The goal is an electron affinity of 2.72 eV, with a tolerance of 0.05 eV. We go through 9 films that contain potassium one at a time and calculate the electron affinity with HSE06@PBE in GPAW. All calculations use structures relaxed beforehand with PBEsol.

For each candidate, earlier calculations supply the band gap, shown in the table that follows.

| candidate | crystal structure | film | band gap (eV) |
|---|---|---|---|
| KNaPtC2(11-20) | – | 10 Å, Na at the surface | 1.2 |
| K2PtC2(11-20) | – | 10 Å, K at the surface | 1.5 |
| K2MgCl4(100) | I4/mmm | 9.8 Å | 5.9 |
| KNaCl2(110) | – | 9 Å, Na at the surface | 5.4 |
| KLaHf2O6(100) | I-42m | 11.4 Å | 5.5 |
| KTlCl2(10-10) | P-3m1 | 15.0 Å | 4.6 |
| KNa2H3S3(100) | – | 11 Å, K at the surface | 3.9 |
| Rb2K3Bi5S10(11-20) | – | 10 Å, Rb at the surface | 1.9 |
| KAgO2(010) | P2_1/c | 3.7 Å | 3.0 |

For films that contain potassium, earlier results indicate that the band gap and the electron affinity mostly move in opposite directions. The search therefore picks candidates by their band gap.

First, we calculate K2PtC2(11-20) and obtain 1.45 eV. Since the value is too low, the next choice is KNaPtC2(11-20), with a smaller band gap of 1.2 eV. The calculation returns 2.69 eV. That identifies the crystal in question, which ends the search after two runs.